Target mean nearest-neighbour distance of Ge2Bi2Te5 (R3m) and the corresponding biaxial strain in the (0001) plane

A mean nearest-neighbour distance of 3.0047 Å, within 0.0010 Å, was sought for Ge2Bi2Te5 (R3m) by varying the biaxial strain in the (0001) plane. All runs were performed with rev-vdW-DF2 in Quantum ESPRESSO 7.5. Calculations can be performed only at the following settings: 0, +0.75, +1.5 and +2.25 %.

The calculation at 0 %, the first of the series, gave 2.9818 Å.

The result up to this point was too low. This, together with the fact that stretching a crystal usually moves its atoms apart, led to +1.5 % being calculated next, and 2.9965 Å was obtained.

According to a straight line through the two latest results, the target lies at about +2.34 %. At +2.25 %, the nearest possible setting, 3.0041 Å was obtained.

As this falls within the tolerance, no further settings were examined.